At what biaxial strain in the (0001) plane does AlInAsP (P3m1) have a minimum direct gap of 1.74 eV, within 0.01 eV? HSE06@PBE runs in GPAW are used to find out. These calculations used structures already relaxed with PBEsol. The available settings are -1.2, 0, +1.2 and +2.4 %, and nothing in between can be run.

At -1.2 %, the first result is 2.00 eV. Already at an end of the range, the first run gave a value that is too high. That leaves settings on one side only. Next is 0 %, which gives 1.96 eV. Going the same way, the search continues at +1.2 %. Result: 1.87 eV. By a linear estimate, the target lies near +2.9 %. The next run uses the nearest setting, +2.4 %, and returns 1.74 eV. Close enough to 1.74 eV. The search stops after four runs.